### Looking for the right formation energy among crystals that contain tellurium

Out of 13 crystals that contain tellurium, which one comes to a formation energy of -1.786 eV/atom, within 0.070 eV/atom? We check the candidates one after another with RPA@r2SCAN in VASP 6.6.1. The atomic positions and cell shapes come from an earlier relaxation with r2SCAN+rVV10. Each candidate's mean atomic mass is known in advance, as the table shows:

| candidate | structure | mean atomic mass (u) |
|---|---|---|
| Sc2TeSe2 | R3m | 75 |
| As2Te2Se | R-3m | 97 |
| Re2Te2SeS | P3m1 | 123 |
| ReTe2 | P6_3/mmc | 147 |
| Sb2TeSe2 | R3m | 106 |
| Sc2Te2Se | R-3m | 85 |
| HfMoTe2S2 | P-6m2 | 99 |
| WTe2 | P6_3/mmc | 146 |
| Sc2TeSeS | Cm | 66 |
| Bi2Te2Se | R-3m | 150 |
| W3Te2S4 | P1 | 104 |
| TiMoTe2S2 | P-6m2 | 77 |
| W2Te2SeS | P3m1 | 122 |

For crystals that contain tellurium, earlier results show that mean atomic mass and formation energy tend to rise together: a higher mean atomic mass mostly means a higher formation energy. We use this to pick the next candidate.

Sc2Te2Se goes first, and its formation energy comes out at -1.504 eV/atom.

The value lies above the target. A crystal with a lower mean atomic mass should help, so Sc2TeSe2 (75 u) is next, giving -1.674 eV/atom.

Drawing a straight line through the last two points suggests a mean atomic mass of roughly 68 u. The nearest remaining candidate is Sc2TeSeS (66 u), which gives -1.760 eV/atom.

So this is the crystal we set out to find, and it took three runs to get there.